This section finds the pressure at which FeNiAuPt (Pmmm) has a density of 15.393 g/cm³, within 0.030 g/cm³. The runs use PBE in VASP 6.6.1. The available runs are limited to 0, 2, 4 and 8 GPa.

The first setting is 0 GPa. It gives 14.796 g/cm³. The next run uses 4 GPa and gives 15.104 g/cm³. This choice follows from the last result, which was too low, and from the fact that pressure raises the density. A linear estimate from the last two runs puts the target near 7.8 GPa. The closest available setting is 8 GPa, which gives 15.389 g/cm³. This is within the tolerance. The search ends here.